Using SevenNet and SevenNet-l3i5, the formation energy of 11 crystals that contain potassium is calculated candidate by candidate until one reaches -0.9132 eV/atom within 0.1000 eV/atom. The volume per atom of each candidate is known from earlier calculations and is listed in the table below.

\begin{tabular}{lrr}
\hline
candidate & structure & volume per atom (Å³) \\
\hline
K5CuSe3 & P-62m & 35.62 \\
Rb2KTi3P3Br6 & P-62m & 30.24 \\
KAgMo2C2 & P-6m2 & 16.20 \\
K4HgP2 & R-3m & 36.55 \\
KTlI2 & P-3m1 & 45.65 \\
KLaNb2O6 & P4/mmm & 13.63 \\
K2ReCl2F4 & P4/mmm & 21.47 \\
KAs4ClO6 & P6/mmm & 18.69 \\
KYF4 & R-3m & 16.55 \\
KAg2SbTe4 & I-42m & 36.81 \\
KBe2BO3F2 & R32 & 12.43 \\
\hline
\end{tabular}

To guide the choice, we use a trend from earlier results for crystals that contain potassium: those with a larger volume per atom mostly have a higher formation energy.

To start, we take K2ReCl2F4, which gives -1.6971 eV/atom. Too low, then. Next is Rb2KTi3P3Br6, whose volume per atom of 30.24 Å³ is larger, and it yields -1.1611 eV/atom. Drawing a straight line through the last two points suggests a volume per atom of roughly 34.30 Å³. We take K5CuSe3, with 35.62 Å³, and obtain -0.9138 eV/atom. Here we have found the crystal in question, and no further run is needed.